At which strain along [010] under uniaxial stress would the density of TaMo5N6 (C2/m) come to 10.069 g/cm³, within 0.010 g/cm³? We answered this with PET-MAD-S 1.6 runs in UPET. Only the settings -2.4, -1.2, 0, +1.2 and +2.4 % were accessible to the calculations.

At -1.2 %, the first result was 10.220 g/cm³. +1.2 % came next and gave 10.117 g/cm³. It was chosen because the value had been too high and stretching a crystal usually lowers its density.

From a straight line through the last two points, the target lay at about +2.3 %. The run at +2.4 %, the nearest setting, gave 10.070 g/cm³. That result lay close enough to the target of 10.069 g/cm³, so no further runs were made.

For reference, the table gives every run in the order it was made.

| strain (%) | density (g/cm³) |
|---|---|
| -1.2 | 10.220 |
| 1.2 | 10.117 |
| 2.4 | 10.070 |